Which of 8 crystals that contain copper has a maximum zone-centre phonon frequency without LO shift of 236 cm⁻¹, within 9 cm⁻¹? The maximum zone-centre phonon frequency without LO shift is calculated for one candidate at a time with PBEsol in VASP. The mean atomic mass of each candidate is already known:

```
candidate,mean atomic mass (u)
CuIr (P-3m1),128
Al12CuRu (Amm2),35
Li2CuSb (F-43m),50
GaCuO2 (P6_3/mmc),41
TiCuW (P4/nmm),98
Cu3Bi (Fm-3m),100
Zn2GaCuTe4 (I-42m),97
Cu2AgIr (I-4m2),107
```

Among crystals that contain copper, a higher mean atomic mass has mostly gone with a lower maximum zone-centre phonon frequency without LO shift in earlier results, and the search uses this. For Zn2GaCuTe4, the first candidate, the calculated maximum zone-centre phonon frequency without LO shift is 201 cm⁻¹. The value is too low. Moving to a lower mean atomic mass, we take GaCuO2, whose mean atomic mass is 41 u, and obtain 749 cm⁻¹. This is too high, so the next candidate has a higher mean atomic mass: Li2CuSb, at 50 u. It gives 367 cm⁻¹. The search is complete without a hit. Its guiding rule, applied to the results, places the mean atomic mass of the wanted crystal between 50 u and 97 u. All untried candidates fall outside this window. The closest value, 201 cm⁻¹, was found for Zn2GaCuTe4.